## Tuning the lattice parameter a of ZrHf2TiN4 (P2/m) by share of N replaced by O

Calculations with PET-OMat-S, run in UPET, were set up to find the share of N replaced by O at which the lattice parameter a of ZrHf2TiN4 (P2/m) reached 5.5152 Å, give or take 0.0020 Å. Only a fixed set of settings was available for the simulations: 0, 6.25, 12.5 and 25 %.

A first calculation at 0 % yielded 5.5028 Å. An extreme setting opened the search and produced a value below the target. The next step therefore went the only way left, to 6.25 %, where the result was 5.5077 Å.

A straight line through the last two runs reached the target at about 15.8 %. The nearest available setting was 12.5 %, which gave 5.5119 Å. Since the last step had not gone far enough, a run at 25 % followed. It gave 5.5210 Å. The target of 5.5152 Å lay between the results for 12.5 % and 25 %, two neighbouring settings, but neither came within the tolerance. The closer of the two was 12.5 %, at 5.5119 Å. A straight line between the two results reached the target at about 17.0 %.